A wanted maximum zone-centre phonon frequency without LO shift among crystals of space group R-3m that contain tellurium

For 8 crystals of space group R-3m that contain tellurium, a maximum zone-centre phonon frequency without LO shift of 151 cm⁻¹ is sought, within 3 cm⁻¹. One candidate at a time is calculated, using PET-MAD-S 1.6 in UPET 0.3.1.

Earlier calculations give the following values of bulk modulus for the candidates.

```
candidate  bulk modulus (GPa)
Ga2TeS                     58
HgPbTe2                    44
Sc2GeTe                    62
ZnGeTe2                    53
HgGeTe2                    49
ZnPbTe2                    46
In2TeSe                    46
CdPbTe2                    43
```

For crystals of space group R-3m that contain tellurium, earlier results indicate that bulk modulus and maximum zone-centre phonon frequency without LO shift mostly rise together. The candidates are chosen with this in mind.

The first candidate is In2TeSe. Its maximum zone-centre phonon frequency without LO shift comes out as 128 cm⁻¹.

The result is too low. A higher bulk modulus is therefore sought. HgGeTe2 is chosen (49 GPa), and it gives 149 cm⁻¹.

With this crystal, the search is complete after two runs.